The volume per atom of ZnCu2SnSe3S (Cm) as a function of the biaxial strain in the (001) plane

Using PET-OMat-S in UPET 0.3.1, we seek the biaxial strain in the (001) plane for which the volume per atom of ZnCu2SnSe3S (Cm) comes to 23.398 Å³, allowing a tolerance of 0.020 Å³. Only the settings 0, +1, +2 and +3 % were available for the calculations, and any answer must be drawn from them.

We begin at 0 %, which yields 22.927 Å³. The value so far was too low. Because stretching a crystal usually gives it more volume, the next run used +2 %, which gave 23.262 Å³. The straight line through the two latest points crosses the target at about +2.8 %, and the nearest available setting, +3 %, yields 23.410 Å³. This meets the target of 23.398 Å³ within the tolerance, and the search stops.